## Finding the thickness of a film with (010) faces at which RuSb2 (Pnnm) reaches a set mean nearest-neighbour distance

For RuSb2 (Pnnm) I look for the thickness of a film with (010) faces that brings the mean nearest-neighbour distance to 2.5795 Å, give or take 0.0020 Å, using PET-MAD-S 1.6 in UPET 0.3.1. My calculations are restricted to 6.7, 10, 13.3 and 16.7 Å, so the answer has to come from those runs.

I start at 13.3 Å, which gives 2.6103 Å. Too high. With a single run I cannot tell the direction, so I make a second run at 10 Å, which gives 2.5941 Å. Right direction, too small a step. Next run at 6.7 Å: 2.5807 Å. The run at 6.7 Å gives 2.5807 Å, which meets the target. I stop here after three runs.